You vary the pressure for LiCdH2 (P4/mmm) until its mean nearest-neighbour distance comes to 2.0895 Å within 0.0050 Å. The calculations run in SIESTA with vdW-DF-cx. Only the settings 0, 2.5, 5 and 10 GPa are available for runs.

You start at 5 GPa and obtain 2.0376 Å.

The current value is too low. From physics we know that pressure usually brings the atoms closer together, so 2.5 GPa is the sensible next choice. It yields 2.0624 Å.

Drawing a straight line through the last two results puts the target near −0.2 GPa. The run at 0 GPa, the nearest setting, gives 2.0927 Å.

That meets the target within the tolerance. The search ends here, after three runs.